## A target mean nearest-neighbour distance among crystals of three elements

The task is to find, among 12 crystals of three elements, a crystal whose mean nearest-neighbour distance is 2.4786 Å to within 0.0400 Å. I run PBE calculations in VASP for one candidate after another.

For every candidate I already know the mean atomic mass, as the following table shows.

| candidate | structure | mean atomic mass (u) |
|---|---|---|
| Na3BrCl2 | Immm | 36.6 |
| KAuS5 | Ibam | 56.6 |
| CsCu2I3 | Cmcm | 106.8 |
| Ga3AlAs4 | P-43m | 67.0 |
| AlGa5Bi6 | Cm | 135.8 |
| Zn2BeO3 | Imm2 | 31.3 |
| V2FeSi | Heusler | 46.5 |
| MnNiBi2 | P-3m1 | 132.9 |
| TaWN2 | Imm2 | 98.2 |
| CsKBr2 | R-3m | 83.0 |
| MgGeN2 | P2_1/c | 31.2 |
| W2SeO9 | P4/mmm | 49.2 |

Within crystals of three elements, the earlier data show that a higher mean atomic mass usually means a larger mean nearest-neighbour distance. This guides which crystal I look at next. The first candidate is CsCu2I3. Its mean nearest-neighbour distance comes out as 2.8560 Å. Too high, so the next candidate should have a lower mean atomic mass. I pick CsKBr2, with 83.0 u, which gives 3.4702 Å. With CsKBr2 the value moved the wrong way, which shows that the mean atomic mass is not the only thing that matters. The search goes on. Since the value is too high, I choose a crystal with a lower mean atomic mass, namely MgGeN2 at 31.2 u. Its result is 1.9231 Å. If I draw a straight line through the last two results, the target falls at a mean atomic mass of about 49.8 u. The closest remaining candidate is W2SeO9, at 49.2 u, and it yields 1.8909 Å. Contrary to the rule of thumb, W2SeO9 takes the value further from the target. Evidently the mean atomic mass does not decide everything, and I continue. To bring the value up, I go to a crystal with a higher mean atomic mass: Ga3AlAs4 (67.0 u). It gives 2.4840 Å. This crystal meets the requirement, so no further candidates need to be checked.